**Share of Te replaced by Se as a control on the mean nearest-neighbour distance of MgTe (wurtzite)**

The question here concerns MgTe (wurtzite): for what share of Te replaced by Se is its mean nearest-neighbour distance equal to 2.56 Å, within 0.01 Å? I address it with LDA, as implemented in CP2K 2026.2. Calculations are available only at the following settings: 0, 66.7, 83.3 and 100 %.

A first calculation at 0 % yields 2.78 Å. I began at one end of the range of settings, and the result there was too high. All remaining candidates lie on the opposite side, so the second run uses 66.7 %. It gives 2.60 Å.

A linear estimate from the last two results places the target near 82 %. I therefore ran at 83.3 %, the closest setting available, which gives 2.58 Å. The straight line through the previous two results meets the target near 100 %. I chose 100 % as the closest setting and obtained 2.56 Å. That is close enough to 2.56 Å, and the search is complete.